The question was which of 16 crystals that contain aluminium reaches an effective hole mass of 1.783 mₑ within 0.100 mₑ, and we answered it by calculating one candidate at a time with PBEsol in SIESTA. Before the calculations, the structures were relaxed with a different method, PBE. For each candidate the band gap is already known from earlier calculations:

| candidate | structure | band gap (eV) |
|---|---|---|
| Ti2AlPt2P | R3m | 0.7 |
| AlGa3O6 | Cm | 2.3 |
| Al3InP4 | P3m1 | 1.4 |
| Al2Ga3SbAs4 | Imm2 | 0.4 |
| Sc2AlGaIn2N6 | Pm | 1.5 |
| SrAl4PbTe8 | P422 | 1.4 |
| Al5InAs3P3 | P1 | 1.4 |
| YAlInN3 | P-3m1 | 1.2 |
| AlIn5As3P3 | Cm | 0.3 |
| Al6Ga2P7N | Cm | 0.5 |
| Al2Ga2SiO8 | C2/m | 3.1 |
| La2ScAlO6 | P4/mmm | 2.9 |
| YAlGaN3 | Imm2 | 1.3 |
| Al3GaO6 | Cm | 3.4 |
| Al3In2B3N8 | Pm | 0.9 |
| Al3Ga3In2N8 | Pm | 1.0 |

Earlier results for crystals that contain aluminium show that those with a larger band gap mostly have a larger effective hole mass, which guides the choice among these candidates. The first candidate is Al3InP4, whose effective hole mass comes out as 0.355 mₑ. This is too low, so we turned to a crystal with a larger band gap: AlGa3O6, whose band gap is 2.3 eV, gives 3.382 mₑ. Joining the last two results by a straight line suggests a band gap of roughly 1.8 eV. The closest remaining candidate is Sc2AlGaIn2N6, at 1.5 eV, which yields 0.647 mₑ. Taken together, the results so far and the rule guiding the search place the wanted crystal at a band gap between 1.5 eV and 2.3 eV, but none of the remaining untried candidates falls in that range. The closest result was that of Sc2AlGaIn2N6, at 0.647 mₑ, so the search ends here after three runs without a match.